The target is a volume per atom of 14.51 Å³ for Pd (fcc), to within 0.03 Å³. Runs with r2SCAN in the unnamed code at different values of the pressure are used to locate it. Only the settings 0, 2, 4, 6 and 8 GPa were available for the runs.

We begin at 0 GPa, which yields 14.93 Å³. Because pressure lowers the volume per atom, a result that is too high tells us which side of the range to try next. We therefore choose 4 GPa and obtain 14.63 Å³. Based on a linear estimate through the last two runs, the target should lie at about 5.6 GPa. At 6 GPa, the nearest available setting, the result is 14.49 Å³. This is within the tolerance, and the search ends with three runs in total.